The question is which of 15 crystals of space group R3m reaches a formation energy of -0.6720 eV/atom, with a tolerance of 0.1000 eV/atom. MACE-MPA-0+D3(BJ) calculations in MACE 0.3.16 test one candidate at a time.

Known for all candidates is the mean atomic mass, listed here:

```json
[
  {"candidate": "Y2ScInN4", "mean atomic mass (u)": 49.20},
  {"candidate": "Ga3InP4", "mean atomic mass (u)": 55.99},
  {"candidate": "BaTiO3", "mean atomic mass (u)": 46.64},
  {"candidate": "SiGeSn2O8", "mean atomic mass (u)": 38.84},
  {"candidate": "ZnSe", "mean atomic mass (u)": 72.18},
  {"candidate": "MgGa2O4", "mean atomic mass (u)": 32.54},
  {"candidate": "Sb2TeSe2", "mean atomic mass (u)": 105.81},
  {"candidate": "In4AsP3", "mean atomic mass (u)": 78.39},
  {"candidate": "AgBiPI", "mean atomic mass (u)": 118.68},
  {"candidate": "Mg2Pb3SeS4", "mean atomic mass (u)": 87.74},
  {"candidate": "CaZnO2", "mean atomic mass (u)": 34.36},
  {"candidate": "MgZn3CdO5", "mean atomic mass (u)": 41.28},
  {"candidate": "Ga2SeS", "mean atomic mass (u)": 62.62},
  {"candidate": "ZnCdTeSe", "mean atomic mass (u)": 96.09},
  {"candidate": "RbLiTaNbO6", "mean atomic mass (u)": 46.23}
]
```

Earlier results for crystals of space group R3m show that those with a higher mean atomic mass mostly have a higher formation energy, and this guides the choice. In4AsP3 comes first. Its formation energy is -0.1759 eV/atom. Too high, so the search moves to a lower mean atomic mass. Ga2SeS, at 62.62 u, gives -0.6569 eV/atom. Its result matches the target of -0.6720 eV/atom within the tolerance, and the search stops after two runs.